Finding the strain along [001] under uniaxial stress that gives CaF2 (fluorite) a chosen minimum optical phonon frequency

This example asks at which strain along [001] under uniaxial stress the minimum optical phonon frequency of CaF2 (fluorite) equals 244.3 cm⁻¹, to within 0.9 cm⁻¹. We answer it by calculations in Quantum ESPRESSO 7.5 with PBEsol. Calculations are available only at the following settings: 0, +1, +2 and +3 %.

The search begins at 0 %, where the result is 250.3 cm⁻¹. Since the first run already sat at one end of the range of settings and its value was too high, the remaining candidates all lie on one side of it. Of these, +1 % comes next, and it gives 246.3 cm⁻¹. Since the last step helped but did not go far enough, the next run is at +3 %. It gives 237.7 cm⁻¹. The results at +1 % and +3 % enclose the target. We therefore run at +2 %, in between, and get 242.0 cm⁻¹. The target of 244.3 cm⁻¹ lies between the results for +1 % and +2 %, which are neighbouring settings, but neither result is within the tolerance. The closer of the two is +1 %, at 246.3 cm⁻¹. A straight line between the two results reaches the target at about +1.5 %.